The question here is which share of Se replaced by S gives GaIn3Se4 (Pm) a lattice parameter b of 3.9318 Å, to within 0.0080 Å. Calculations with PET-OMat-S+D3(BJ), run in UPET, are used to answer it. Within this protocol, a run can be made at each of 0, 25, 50, 75 and 100 %, and at no setting outside this list.

A first calculation at 0 % returns 3.9726 Å. The value obtained at the extreme setting used first is too high. This leaves only the settings on one side to be examined, beginning with 25 %, for which the calculation gives 3.9357 Å. With this the target of 3.9318 Å is met within the tolerance, and the search is complete.